We look among 10 crystals that contain aluminium for one whose band gap is 0.66 eV, to within 0.10 eV. Each candidate is calculated separately with HSE06 in VASP. Before these calculations, the structures had been relaxed with r2SCAN. Each candidate with its mean atomic mass, which we already have:

| candidate | mean atomic mass (u) |
|---|---|
| AlGa3SbP3 (Pmm2) | 56.35 |
| AlGaCu2Se2S2 (C2) | 55.73 |
| Al2Ag2SeS3 (C2) | 55.61 |
| AlIn2N3 (Cc) | 49.77 |
| AlGaIn2AsP3 (Amm2) | 61.77 |
| AlSb (NiAs type) | 74.37 |
| Al4Ga2Sb3AsP2 (P1) | 62.46 |
| BaZrAl2O6 (P4/mmm) | 37.85 |
| AlBP2 (Pmn2_1) | 24.93 |
| ScAl2Ga3N6 (P-4m2) | 32.68 |

Among crystals that contain aluminium, a higher mean atomic mass has mostly gone with a smaller band gap in earlier results, so the search uses that. First candidate: AlGaCu2Se2S2. Its band gap comes out at 2.20 eV. Too high, so we go to a higher mean atomic mass: AlSb (74.37 u), which gives 0.00 eV. Join the last two results with a straight line and the target falls at a mean atomic mass near 68.78 u. We take Al4Ga2Sb3AsP2, with 62.46 u, and get 1.58 eV. After three runs, the search ends without a match. The rule behind the search, together with the results, puts the mean atomic mass of the wanted crystal between 62.46 u and 74.37 u, and no candidate we have not yet tried lies in that interval. The nearest result was for AlSb, with 0.00 eV.